This entry records a search for the biaxial strain in the (001) plane at which InSnTe2 (P4/mmm) attains a strain normal to the plane of 1.313 % to within 0.080 %, using r2SCAN in VASP. Calculations for this entry are available only at -1, -0.5, +0.5 and +1 %.

The opening run is made at +0.5 % and comes out at −0.218 %. So far the result is too low. It is known that a crystal that is stretched in a plane usually gets thinner across it, so −0.5 % is the natural next step, and it gives 0.471 %. That moved toward the target without reaching it. Going further, to −1 %, gives 1.300 %. The result lies within the allowed deviation from the target, so the search ends after three runs.